## Tuning the in-plane stress of MgPbBi2 (P4/mmm) by biaxial strain in the (001) plane

We look for the biaxial strain in the (001) plane at which the in-plane stress of MgPbBi2 (P4/mmm) reaches 0.49 GPa, within 0.09 GPa, using PET-OMAD-S in UPET. The available settings are -2.4, -1.2, +1.2 and +2.4 %, and runs are limited to these.

At −2.4 %, the first result is −0.74 GPa.

Next comes +1.2 %, chosen because more stretching needs more tensile stress and the value so far is too low. This run gives 0.49 GPa. This lies within the tolerance of the target, so the search ends after two runs.